We search 16 crystals that contain tin for a density of 3.050 g/cm³, within 0.300 g/cm³. One candidate is calculated at a time, with SevenNet-l3i5 in SevenNet. Candidates and their known mean atomic mass:

```
candidate,mean atomic mass (u)
YGaSn (P-62m),92.45
Cr2MoSn6 (C222),101.36
Ta3Nb3HgSn (R3),142.61
Ni6HgSn (R-3m),83.93
Ti2SnPb3O9 (P4mm),65.34
BaZr2SnO6 (Pmm2),53.45
Li2Ag2Sn2Sb3As (Fmm2),90.72
TiFe2Sn (Heusler),69.57
CdSnP2 (P-4m2),73.27
SnTe (rock salt),123.16
ZrSiSnO6 (P2),37.11
SnSiO4 (P2),35.13
NaYSn2O6 (P4/mmm),44.53
SnSb (Pmna),120.23
Cr3Fe3Sn2 (Amm2),70.12
Si5GeSn2 (P3m1),56.31
```

Earlier results for crystals that contain tin show that those with a higher mean atomic mass mostly have a higher density. This guides the choice.

1. Candidate 1 is Cr2MoSn6, with a result of 8.155 g/cm³.
2. This is too high. So a crystal with a lower mean atomic mass is next: ZrSiSnO6, with 37.11 u. It gives 2.950 g/cm³.

This is the one that was looked for. The search stops after two runs.